At which biaxial strain in its plane does the film height of PbO (single layer) reach 2.408 Å, within 0.004 Å? Calculations with r2SCAN+rVV10+SOC in the unnamed plane-wave code are used to answer this question. Within this study, a crystal can be computed at 0, +0.75, +1.5 and +3 % only.

Starting at 0 % gives a value of 2.427 Å. Since the first run already used an extreme setting and its result came out too high, there was no choice about the direction of the next step. That step was +1.5 %, with a result of 2.383 Å. The two latest results, joined by a straight line, suggest about +0.65 %. At +0.75 %, the closest available value, the calculation gives 2.405 Å. This meets the target within the tolerance, and three runs were needed in all.